**Screening of crystals of three elements for mean nearest-neighbour distance**

This memo describes a search among 10 crystals of three elements for one with a mean nearest-neighbour distance of 2.471 Å, within 0.030 Å. Candidates are calculated one by one with LDA+U in the unnamed code. The table below lists the known mean atomic mass for each candidate.

| candidate | structure | mean atomic mass (u) |
|---|---|---|
| InCuO2 | R-3m | 53 |
| ErRh3C | Pm-3m | 98 |
| YAgO2 | P6_3/mmc | 57 |
| ZrHfO4 | P-4m2 | 56 |
| LiYO2 | P6_3/mmc | 32 |
| DyNiSb | half-Heusler | 114 |
| SnSiO4 | Cmmm | 35 |
| Cd4Se3S | R3m | 90 |
| MgTiO3 | cubic perovskite | 24 |
| ZrTiO4 | P-4m2 | 34 |

For crystals of three elements, earlier results indicate that the mean nearest-neighbour distance is mostly larger where the mean atomic mass is higher. This trend is used to select the next candidate.

Starting with MgTiO3, the calculation yields a mean nearest-neighbour distance of 2.047 Å. To raise the result, the next crystal has a higher mean atomic mass: YAgO2, at 57 u. Its calculation gives 2.064 Å. With the result too low, a candidate with a higher mean atomic mass is selected, namely ErRh3C at 98 u. It yields 2.208 Å. Since the result falls short of the target, the next candidate should have a higher mean atomic mass. This is DyNiSb (114 u), which gives 2.686 Å. The results to date indicate that the sought crystal would have its mean atomic mass in the range 98 u to 114 u. This follows from the rule that directed the search. Of the candidates still untried, none falls within this range. The best result obtained was 2.686 Å, for DyNiSb.